Here the target is a mean nearest-neighbour distance of 2.4071 Å for AlGa2AsP2 (P3m1), within 0.0005 Å, and the quantity we vary is the strain along [1-100] under uniaxial stress. Calculations are done with PBE in GPAW. Keep in mind that calculations are available only at -2, -1, 0, +1 and +2 %, so the answer has to be one of these settings.

At +2 %, the first calculation yields 2.4081 Å. So far the result is too high. Recall that stretching a crystal usually moves its atoms apart. Following that, we try 0 % next and obtain 2.4057 Å. The linear estimate through the last two runs is about +1.2 %. At +1 %, the nearest setting available, the result is 2.4069 Å. That is within the tolerance, which ends the search after three runs.

Below, the runs described above are listed in the order in which they were carried out.

```json
[
  {"strain (%)": 2, "mean nearest-neighbour distance (Å)": 2.4081},
  {"strain (%)": 0, "mean nearest-neighbour distance (Å)": 2.4057},
  {"strain (%)": 1, "mean nearest-neighbour distance (Å)": 2.4069}
]
```